Sequential optB88-vdW calculations in VASP are used to identify, among 13 crystals of the CsCl type, a crystal with a maximum zone-centre phonon frequency without LO shift of 147.00 cm⁻¹ within 5.00 cm⁻¹.

The following table lists the known mean atomic mass of each candidate.

| candidate | mean atomic mass (u) |
|---|---|
| YAu | 142.9 |
| AlFe | 41.4 |
| YMg | 56.6 |
| VRu | 76.0 |
| YZn | 77.1 |
| CdCu | 88.0 |
| ZnRh | 84.1 |
| TiRh | 75.4 |
| FeRh | 79.4 |
| YRh | 95.9 |
| WMo | 139.9 |
| ZrRu | 96.1 |
| VFe | 53.4 |

Earlier results for crystals of the CsCl type show that a higher mean atomic mass mostly accompanies a lower maximum zone-centre phonon frequency without LO shift. This trend guides the choice of candidates.

The first candidate, YMg, gives a maximum zone-centre phonon frequency without LO shift of 220.63 cm⁻¹. Since the result is too high, the next candidate has a higher mean atomic mass. CdCu, with 88.0 u, gives 149.13 cm⁻¹. This crystal is therefore identified as the one sought, and no further candidates are examined.